At what share of In replaced by Ga does the band gap of InAs (zinc blende) come to 0.656 eV within 0.040 eV? I determined this with r2SCAN calculations in GPAW 26.7.0. I used structures relaxed with PBEsol as input for these calculations. The available runs cover 25, 50, 75 and 100 % and nothing in between.

My first calculation is at 25 %. It gives 0.248 eV. My first run used a setting at one end of the available range, and the value came out too low. That left only the settings on one side. I ran 75 % next, and it gave 0.631 eV. That is within the tolerance, so I ended the search here after two runs.